A chosen surface energy sought among films with (10-10) faces

The question was which of 13 films with (10-10) faces has a surface energy of 2.86 J/m², within 0.09 J/m². The surface energy was calculated with PBE in VASP, for one candidate at a time. For each candidate the mean nearest-neighbour distance was known beforehand from earlier calculations, as shown in the following table.

| candidate | crystal structure | film | mean nearest-neighbour distance (Å) |
|---|---|---|---|
| ZrN(10-10) | NiAs type | 13.8 Å | 2.264 |
| NiRu(10-10) | R-3m | 4.5 Å | 2.469 |
| Mg5ZnO6(10-10) | P31m | 9.9 Å | 1.950 |
| InSb(10-10) | wurtzite | 16.2 Å | 2.850 |
| Ni2Ge3(10-10) | P-3m1 | 3.5 Å | 2.339 |
| ZrTaC2(10-10) | R-3m | 3.7 Å | 2.134 |
| Hf2CrN3(10-10) | P-3m1 | 5.5 Å | 2.014 |
| Sc2AlN3(10-10) | P-3m1 | 8.1 Å | 2.010 |
| PdSb(10-10) | NiAs type | 14.3 Å | 2.735 |
| ZrTi2N3(10-10) | P-3m1 | 5.4 Å | 1.957 |
| Co2Pd(10-10) | P6_3/mmc | 3.6 Å | 2.423 |
| MgSiP2(10-10) | R-3m | 5.1 Å | 2.400 |
| RuMoP(10-10) | P-62m | 10.5 Å | 2.354 |

Earlier results for films with (10-10) faces show that those with a larger mean nearest-neighbour distance mostly have a lower surface energy, and this was used to guide the choice of candidates.

First, RuMoP(10-10) was calculated, with a result of 2.51 J/m². To bring the result up, ZrN(10-10) was taken next, as its mean nearest-neighbour distance of 2.264 Å is smaller. It gave 2.04 J/m². For ZrN(10-10), the result went the wrong way, which shows that the mean nearest-neighbour distance does not decide everything. The search was continued from there. To bring the result up, Sc2AlN3(10-10) was taken next, as its mean nearest-neighbour distance of 2.010 Å is smaller. It gave 2.88 J/m². This crystal is therefore the one that was looked for, and the search was ended there.